# Finding the pressure that gives HfTi2NiSi4 (Pm) a set density

We want the pressure at which the density of HfTi2NiSi4 (Pm) reaches 6.920 g/cm³, within 0.040 g/cm³. PBEsol calculations in CP2K answer this. Only a fixed set of settings is available: 0, 5, 10, 15 and 20 GPa.

We start at 0 GPa. The result is 6.202 g/cm³. Our current result is too low. Because pressure raises the density, we choose 5 GPa next. That run gives 6.465 g/cm³. The linear estimate from the last two runs is about 13.7 GPa. The nearest setting we can use is 15 GPa. The result is 6.896 g/cm³. We are within the tolerance now, and the search stops after three runs.